The search covers 10 crystals of space group P2, looking for a density of 6.968 g/cm³ within 0.200 g/cm³, and each candidate is calculated individually with CHGNet 0.3.0 in the chgnet package.

For all candidates the mean atomic mass is known in advance, as shown in the following table.

| candidate | mean atomic mass (u) |
|---|---|
| ZrSiGeO6 | 32 |
| SiGeSnO6 | 35 |
| Hf2TiTaO8 | 59 |
| SiGe3O8 | 31 |
| NbIn2SbO8 | 48 |
| Hf2TiMoO8 | 52 |
| MgCdW2O8 | 53 |
| Zr3WSi5Ge3 | 68 |
| MgZnMo2O8 | 34 |
| Hf2TiNbO8 | 52 |

In earlier results for crystals of space group P2, those with a higher mean atomic mass have mostly had a higher density as well, and this guides the choice here.

1. The search begins with SiGeSnO6, for which the density is 3.265 g/cm³.
2. Being too low, this calls for a candidate with a mean atomic mass that is higher. Zr3WSi5Ge3, at 68 u, gives 6.847 g/cm³.

This is the crystal we were looking for, so the search stops here.